The aim here is a strain normal to the plane of −0.94 % for Sc3GaInN5 (Cm), to within 0.20 %, by adjusting the biaxial strain in the (001) plane. Each trial is a calculation with PET-OMat-S in UPET. Only the following settings can be computed: -2.4, -1.2, +1.2 and +2.4 %.

The search opens at +2.4 %, with a result of −1.94 %. With the current result too low, physics offers a clear hint: a crystal that is stretched in a plane usually gets thinner across it. Following that hint, the search moves to +1.2 %, which gives −0.98 %. That result lies within the tolerance, and the search ends here, after two runs.